Searching crystals of space group P-43m for a target elastic constant C44

The question is which of the 15 crystals of space group P-43m reaches an elastic constant C44 of 178.63 GPa within 2.00 GPa. Each candidate gets its own calculation with SevenNet-0 in SevenNet. Earlier calculations provide the volume per atom of every candidate. The table shows them.

\begin{tabular}{lr}
\hline
candidate & volume per atom (Å³) \\
\hline
Ga4As3P & 22.922 \\
BeCu3S4 & 16.961 \\
Zn4Se3S & 22.759 \\
ZnCd3Te4 & 34.607 \\
TiSi3Ge4 & 22.886 \\
Ga4PN3 & 14.104 \\
GaIn3P4 & 24.956 \\
ZnCd3S4 & 24.646 \\
Ge3Sn5 & 31.776 \\
Na3LuCdSe4 & 29.483 \\
GePb4C3 & 22.549 \\
Li2Zn3Te4 & 27.546 \\
Ge3C5 & 10.236 \\
TaSi3Ge4 & 22.931 \\
ZnCd3Se4 & 28.294 \\
\hline
\end{tabular}

In crystals of space group P-43m, volume per atom and elastic constant C44 mostly move in opposite directions, according to earlier results. So a larger volume per atom points to a lower elastic constant C44. This guides the choice.

The first candidate is Ge3Sn5. Its elastic constant C44 comes out at 12.16 GPa. The result lies below the target. Next is Ge3C5, with a smaller volume per atom of 10.236 Å³. It gives 177.31 GPa. Its value meets the target of 178.63 GPa. This is the crystal that was looked for.